Which biaxial strain in the (001) plane gives AlIn2N3 (Cmc2_1) a volume per atom of 14.22 Å³, within 0.03 Å³? Calculations with SevenNet-0 in SevenNet 0.13.0 will tell us. The runs available to us cover 0, +1, +2 and +3 %, and nothing in between.

Starting with +3 %, the result is 14.56 Å³. So far the result is too high. We know that stretching a crystal usually gives it more volume. That points us to +2 %, which comes out at 14.40 Å³.

A linear estimate from the last two runs points to about +0.9 %. Taking the nearest available setting, +1 %, we get 14.23 Å³. Close enough to 14.22 Å³, and the search ends after three runs.